### Locating the biaxial strain in the (001) plane that yields a desired mean nearest-neighbour distance for CsCdF3 (cubic perovskite)

The aim is a mean nearest-neighbour distance of 2.4728 Å (tolerance 0.0010 Å) for CsCdF3 (cubic perovskite), to be reached by varying the biaxial strain in the (001) plane. Calculations use PET-OMat-S in UPET. Runs can be carried out only at -1, 0, +1 and +2 %, with no intermediate settings.

A first calculation at 0 % returns 2.4696 Å. +2 % is chosen next because the value is too low and stretching a crystal usually moves its atoms apart. This run gives 2.4778 Å.

A linear estimate from the last two points places the target near +0.8 %. We run the closest setting, +1 %, and obtain 2.4734 Å. The result is close enough to the target of 2.4728 Å, so no further runs are needed.